At which strain along [100] under uniaxial stress does the volume per atom of FeNi (P4/mmm) reach 10.38 Å³, to within 0.01 Å³? We answer this with LDA calculations in the unnamed plane-wave code. Only the settings 0, +0.5, +1 and +1.5 % are available for runs.

Starting at +0.5 %, we get 10.35 Å³. Because stretching a crystal usually gives it more volume, a value that is too low calls for +1.5 % next. This run gives 10.41 Å³.

A straight line through the last two runs reaches the target at about +1.00 %. The nearest available setting is +1 %, which gives 10.38 Å³. This meets the target of 10.38 Å³ within the tolerance, so no further runs are needed. In total the search took three runs.